Sought: a crystal among 12 films that contain phosphorus with a minimum direct gap of 1.921 eV, to within 0.040 eV. Calculations use PBE in VASP, one candidate after another.

The following values of mean nearest-neighbour distance for the candidates come from earlier calculations.

| candidate | crystal structure | film | mean nearest-neighbour distance (Å) |
|---|---|---|---|
| SrIn2P2(11-20) | P6_3/mmc | 8.3 Å | 2.628 |
| GaIn2As2P(100) | I-4m2 | 8.4 Å | 2.527 |
| La2ZnP2Te(11-20) | P-6m2 | 6.9 Å | 2.582 |
| Ga4InP5(100) | Imm2 | 4.0 Å | 2.332 |
| Al5B5P2N8(11-20) | – | 7 Å, P at the surface | 1.653 |
| BaCd2P2(10-11) | P-3m1 | 10.3 Å | 2.757 |
| Mg2PBr(11-20) | R3m | 8.5 Å | 2.479 |
| BaYbPBr(11-20) | R3m | 6.7 Å | 2.879 |
| AlGaTlP3(010) | Imm2 | 6.0 Å | 2.422 |
| Al2GaP3(010) | Cc | 17.5 Å | 2.366 |
| Al2Ga3AsP4(100) | Imm2 | 5.9 Å | 2.370 |
| Al3Sb2P(100) | I-4m2 | 8.5 Å | 2.523 |

The choice rests on earlier results for films that contain phosphorus, in which a larger mean nearest-neighbour distance mostly comes with a smaller minimum direct gap.

1. First up is Al2GaP3(010), with a result of 1.634 eV.
2. That is too low, so a crystal with a smaller mean nearest-neighbour distance comes next: Ga4InP5(100), with 2.332 Å. It gives 1.916 eV.

This crystal is the one that was looked for, so the search ends here.